Calculations in the unnamed code with r2SCAN+D3(BJ)-ATM are used here. They should find the biaxial strain in the (0001) plane at which YGa3O6 (R3) reaches a minimum direct gap of 4.18 eV, within 0.02 eV. Only a limited set of settings is available. It consists of -3, -2, -1 and 0 %.

The first run, at 0 %, gives 3.93 eV. At the end of the range, the first run gave a value that is too low. That leaves settings on one side only. Next is -2 %, which gives 4.19 eV. The result matches 4.18 eV within the tolerance. We stop here.